Among 9 crystals that contain gold, I looked for an effective hole mass of 0.290 mₑ to within 0.030 mₑ, calculating one candidate at a time with HSE06 in the unnamed plane-wave code.

Here is the minimum direct gap of each candidate, as found in earlier calculations.

| candidate | minimum direct gap (eV) |
|---|---|
| InAuS2 (I-42d) | 0.382 |
| GaInAu2S4 (I-4) | 0.676 |
| Ca2AuBrO2 (R-3m) | 4.072 |
| Au3N (ReO3 type) | 1.754 |
| CdAgAuSiS4 (I-4) | 1.729 |
| ScAuO2 (R-3m) | 2.952 |
| Zn2AlAuTe4 (I-42m) | 1.636 |
| ZnAu2SnSe3S (Cm) | 0.500 |
| Ga3AuAs2Se2 (P-4m2) | 0.364 |

For crystals that contain gold, earlier results show a clear tendency: a larger minimum direct gap mostly comes with a larger effective hole mass. I let this guide the choice. The search opens with CdAgAuSiS4, whose effective hole mass turns out to be 0.862 mₑ. The value is too high, so the next candidate has a smaller minimum direct gap: Ga3AuAs2Se2, at 0.364 eV, giving 0.104 mₑ. By a straight line through the last two points, the target should lie at a minimum direct gap near 0.699 eV. I chose GaInAu2S4 (0.676 eV) and got 0.282 mₑ. That value is what I was looking for, so the search ends with this crystal.